At which shear strain between [001] and [100] does the mean nearest-neighbour distance of MnFe2 (Fmmm) reach 2.3990 Å, within 0.0020 Å? This is determined here through PW91 calculations in SIESTA 5.4.2. Results can be obtained at 0, +1.5, +3 and +4.5 %. Intermediate or additional settings are not available.

The search begins at 0 %, which gives 2.4398 Å.

An extreme setting was used for the first run, and the resulting value exceeded the target. The remaining settings all lie on one side of it. Of these, +1.5 % came next and gave 2.4320 Å.

Because the previous step fell short, the search proceeds further, to +3 %. The value obtained is 2.4123 Å.

From the last two runs, a linear estimate puts the target at approximately +4.0 %. The nearest setting that can be used is +4.5 %, which gives 2.3994 Å.

At +4.5 %, the result of 2.3994 Å lies within the tolerance, and the search ends after four runs.